## Screening crystals that contain niobium for a given formation energy

Among 15 crystals that contain niobium, a crystal is sought whose formation energy is -0.42 eV/atom ± 0.10 eV/atom. Candidates are calculated one by one with LDA in VASP. Values of mean atomic mass, already known for all candidates, are as follows.

| candidate | structure | mean atomic mass (u) |
|---|---|---|
| TiNbC2 | P4/mmm | 41.2 |
| NbAlOs2 | Heusler | 125.1 |
| NbMo7 | C2/m | 95.6 |
| NbWCN | Pm | 75.7 |
| Hf2NbWO8 | Pm | 63.5 |
| TaNbP2 | P4/mmm | 84.0 |
| CsCaHfNbO6 | F-43m | 54.0 |
| NbRe5 | Cmmm | 170.7 |
| Nb2GaC | P6_3/mmc | 66.9 |
| TaNbSiC | Pmm2 | 78.5 |
| TaNbAg2O6 | R-3 | 58.6 |
| NbW5 | Cmmm | 168.7 |
| NbSi2 | P6_222 | 49.7 |
| TaNbCu2O6 | R32 | 49.7 |
| TiNbN2 | P-6m2 | 42.2 |

For crystals that contain niobium, earlier results indicate that the formation energy is mostly higher where the mean atomic mass is higher. The search uses this as a guide.

1. TaNbCu2O6 is calculated first. Its formation energy is -2.31 eV/atom.
2. Since the value lies below the target, NbAlOs2 is chosen for its higher mean atomic mass of 125.1 u. It yields -0.42 eV/atom.

This is the crystal sought. The search is complete after two runs.